# Finding the biaxial strain in the (0001) plane that gives Zr2Hf3N5 (R-3m) a target density

The target here is a density of 10.74 g/cm³ for Zr2Hf3N5 (R-3m), accepted within 0.03 g/cm³. Runs at different values of the biaxial strain in the (0001) plane are calculated with PBE in the unnamed plane-wave code until one meets it. No run can be made at settings other than -2, -1, 0, +1 and +2 %.

The starting point is 0 %, and the result there is 10.99 g/cm³. So far the value is too high. It is known that stretching a crystal usually lowers its density, and this points to +1 % as the next setting. The run there returns 10.86 g/cm³. The last two results define a straight line that reaches the target at about +1.9 %. Since the closest setting available is +2 %, the next run uses it and gives 10.74 g/cm³. This value matches 10.74 g/cm³ within the tolerance, which ends the search.